Problem: for MgCdTe2 (P3m1), which biaxial strain in the (0001) plane brings the minimum direct gap to 1.806 eV within 0.007 eV? Each trial is an r2SCAN calculation in GPAW. Before these calculations, the crystal structures were relaxed with PBEsol. The search is restricted to -1.5, -0.75, 0, +0.75 and +1.5 %, since no other settings can be run.

Run 1, at −0.75 %, gives 1.931 eV. Too high. A single run does not tell the direction, so we try −1.5 % as well and get 1.943 eV. The last step went the wrong way, so the next run is at 0 %, on the other side. It gives 1.909 eV. The last step pointed the right way but stopped short. At +1.5 %, further on, the result is 1.809 eV. Close enough to 1.806 eV, within the tolerance. Done.